I want to know at which thickness of a film with (110) faces the density of states near the Fermi level of MnGa (P4/mmm) comes to 0.648 states/eV per atom, within 0.009 states/eV per atom. To find out, I run PBE calculations in FLEUR. All structures come from an earlier relaxation with PBEsol. I can only run the calculation at the following settings: 5.7, 7.6, 9.4 and 11.3 Å.

I begin at 9.4 Å, which gives 0.700 states/eV per atom. The value so far is too high, but I do not yet know which way to go. A second run at 5.7 Å gives 0.830 states/eV per atom. Since the last step took me further from the target, the next run is at 11.3 Å, on the other side. It yields 0.651 states/eV per atom. This is within the tolerance, so the search ends here.